### Adjusting the biaxial strain in the (001) plane to obtain a given strain normal to the plane in GaP (zinc blende)

This section describes how I searched for the biaxial strain in the (001) plane at which the strain normal to the plane of GaP (zinc blende) equals 0.707 % within 0.100 %, with calculations at the rSCAN level in GPAW. Only -1.5, -0.75, +0.75 and +1.5 % can be used as settings.

The first run, at +1.5 %, gives -1.370 %.

The value so far is too low. Since a crystal that is stretched in a plane usually gets thinner across it, I moved to -0.75 %, which gave 0.677 %.

This falls within the tolerance, which ends the search after two runs.